Search over biaxial strain in the (11-20) plane for the mean nearest-neighbour distance of Mg3HgSe2S2 (P3m1)

The aim was a mean nearest-neighbour distance of 2.5067 Å for Mg3HgSe2S2 (P3m1), with a tolerance of 0.0010 Å, reached by varying the biaxial strain in the (11-20) plane. All runs were done in MACE 0.3.16 at the MACE-MPA-0 level. Runs were available for -3, -2, -1 and 0 %, and only for these.

The search began at −1 %, which gave 2.5146 Å. The value so far was too high. Because stretching a crystal usually moves its atoms apart, the next run used −2 %, which gave 2.5061 Å. The result lay within the tolerance of the target, so no further runs were made.